## Setting the mean nearest-neighbour distance of Cu2AgAu (P3m1) by varying the biaxial strain in the (10-10) plane

We ask at which biaxial strain in the (10-10) plane the mean nearest-neighbour distance of Cu2AgAu (P3m1) reaches 2.560 Å, within 0.003 Å. We answer this with PET-MAD-S 1.6 calculations in UPET 0.3.1. Calculations are available only at -2.4, -1.2, 0, +1.2 and +2.4 %.

We start at 0 %. This gives 2.607 Å. The result to date is too high. The next step follows from the fact that stretching a crystal usually moves its atoms apart. Setting -1.2 % gives 2.583 Å.

A linear estimate from the last two runs points to about -2.4 %. We run the closest available setting, -2.4 %. This yields 2.562 Å. This is within the tolerance, so no further run is needed.